We now seek, among 13 point defects in crystals that contain scandium, a crystal with a defect formation energy of -2.40 eV, allowing 0.30 eV. The defect formation energy is obtained with PBEsol in Quantum ESPRESSO for one candidate after another.

Previous calculations provide the outward shift of the neighbours for all candidates. They are shown in the table that follows.

```json
[
  {"candidate": "ScAlInN3", "crystal structure": "P3m1", "defect": "Al-on-In antisite, cell of 24 atoms", "mean outward shift of neighbours (Å)": -0.1},
  {"candidate": "Sc2GeTe3Se", "crystal structure": "–", "defect": "Te vacancy (site 2 of 3), sheet, cell of 27 atoms", "mean outward shift of neighbours (Å)": -0.1},
  {"candidate": "ScAlBi2O6", "crystal structure": "R3", "defect": "O vacancy (next to 1 Al), cell of 29 atoms", "mean outward shift of neighbours (Å)": 0.2},
  {"candidate": "ScTaPb2O6", "crystal structure": "Amm2", "defect": "Pb vacancy, cell of 29 atoms", "mean outward shift of neighbours (Å)": 0.2},
  {"candidate": "Y3Sc2GaN6", "crystal structure": "P3m1", "defect": "Y vacancy (site 3 of 3), cell of 35 atoms", "mean outward shift of neighbours (Å)": 0.2},
  {"candidate": "Y2Sc3N5", "crystal structure": "C2/m", "defect": "N vacancy (next to 3 Sc and 3 Y), cell of 29 atoms", "mean outward shift of neighbours (Å)": 0.1},
  {"candidate": "YScN2", "crystal structure": "P3m1", "defect": "N vacancy (site 1 of 6), cell of 35 atoms", "mean outward shift of neighbours (Å)": 0.1},
  {"candidate": "YScGaInN4", "crystal structure": "P2/m", "defect": "Y vacancy, cell of 31 atoms", "mean outward shift of neighbours (Å)": 0.1},
  {"candidate": "YScAl4N6", "crystal structure": "Cm", "defect": "Al vacancy (site 2 of 2), cell of 35 atoms", "mean outward shift of neighbours (Å)": 0.3},
  {"candidate": "YScAl2In2N6", "crystal structure": "P3m1", "defect": "Al vacancy (site 2 of 2), cell of 35 atoms", "mean outward shift of neighbours (Å)": 0.2},
  {"candidate": "Sc3AlIn3N7", "crystal structure": "Cm", "defect": "N vacancy (next to 2 Al, 3 In and 1 Sc), cell of 27 atoms", "mean outward shift of neighbours (Å)": 0.0},
  {"candidate": "ScRu", "crystal structure": "R-3m", "defect": "Ru-on-Sc antisite, +2% biaxial strain in the (111) plane, cell of 32 atoms", "mean outward shift of neighbours (Å)": -0.1},
  {"candidate": "YScTa2O8", "crystal structure": "P2", "defect": "Ta vacancy (site 1 of 2), cell of 23 atoms", "mean outward shift of neighbours (Å)": 0.3}
]
```

Among point defects in crystals that contain scandium, a larger outward shift of the neighbours has mostly gone together with a higher defect formation energy in earlier results, and the search makes use of this. The search starts with the Al vacancy in YScAl4N6. Its defect formation energy is 9.15 eV. Since the value is too high, the next candidate is the N vacancy in Sc3AlIn3N7, with a smaller outward shift of the neighbours of 0.0 Å. Its result is 2.49 eV. This is too high, so the next candidate should have a smaller outward shift of the neighbours: the Al-on-In antisite in ScAlInN3, with an outward shift of the neighbours of -0.1 Å. It gives -2.48 eV. This crystal is therefore the one we were looking for.